In this example, the biaxial strain in the (0001) plane is sought at which the mean nearest-neighbour distance of Ti3Ta2Nb3C4 (P3m1) reaches 2.1761 Å, within 0.0020 Å. The question is answered by calculations with r2SCAN in VASP 6.6.1. The choice of settings is limited, since a run can be set up only at 0, +1.2, +2.4 and +3.6 %.

The first run is made at 0 %, and a value of 2.1654 Å is obtained. So far the result is too low. It is known that stretching a crystal usually moves its atoms apart. Accordingly, +2.4 % is tried next, and 2.1887 Å is obtained. If a straight line is drawn through the last two results, the target is reached at about +1.1 %. The run is made at the nearest available setting, +1.2 %, and gives 2.1772 Å. The required accuracy has been reached, and the search is finished with three runs.